A crystal with a band gap of 4.3 eV, within 0.2 eV, is sought among 13 crystals of space group P6_3mc. One candidate at a time is calculated with PBEsol in the unnamed plane-wave code.

For all candidates, the mean atomic mass is known in advance, as listed below.

```
candidate  mean atomic mass (u)
MgS                        28.2
ScHO2                      19.5
LiGeN                      31.2
HgS                       116.3
PbI2                      153.7
SnCl                       77.1
LiBH4                       3.6
LiBeSb                     45.9
MgSe                       51.6
SiGe                       50.4
SnS2                       60.9
LiCoO2                     24.5
SrO                        51.8
```

Among crystals of space group P6_3mc, a higher mean atomic mass mostly goes with a smaller band gap. This is known from earlier results. We use it to choose the next candidate.

The first candidate is LiGeN, with a band gap of 1.5 eV. This result is too low, so the next candidate should have a lower mean atomic mass. It is LiBH4, with a mean atomic mass of 3.6 u, and gives 6.6 eV. The last two results, joined by a straight line, point to a mean atomic mass of about 16.0 u. ScHO2 is nearest among those left (19.5 u) and gives 4.4 eV. The crystal therefore meets the target. No further candidates were examined.